The goal was to identify which of 13 crystals of space group Pnma has a volume per atom of 23.5 Å³ to within 0.7 Å³. For this purpose, the volume per atom was calculated with rev-vdW-DF2 in Quantum ESPRESSO 7.5, one candidate after another. As a guide to the search, the table below lists the mean atomic mass of each candidate, which is already known.

```
candidate  mean atomic mass (u)
CO2                          15
MoS3                         48
MoO3                         36
GeF2                         37
BiSI                        123
BiSCl                        92
SnICl                        94
SnSe                         99
BiSBr                       107
GeTe                        100
GeS                          52
SnS                          75
Sn2S3                        67
```

Earlier results for crystals of space group Pnma show that those with a higher mean atomic mass mostly also have a larger volume per atom, and this trend guided the choice among the candidates.

1. The initial calculation, for SnICl, gives 31.4 Å³.
2. As the value lies above the target, the search continued with GeS, which has a lower mean atomic mass of 52 u and gives 20.9 Å³.
3. Going by a linear estimate through the last two results, the target lies at a mean atomic mass near 62 u. Among the remaining crystals, Sn2S3 is closest with 67 u, and it gives 23.6 Å³.

The crystal thus meets the target of 23.5 Å³ within the tolerance and is the one the search was aimed at.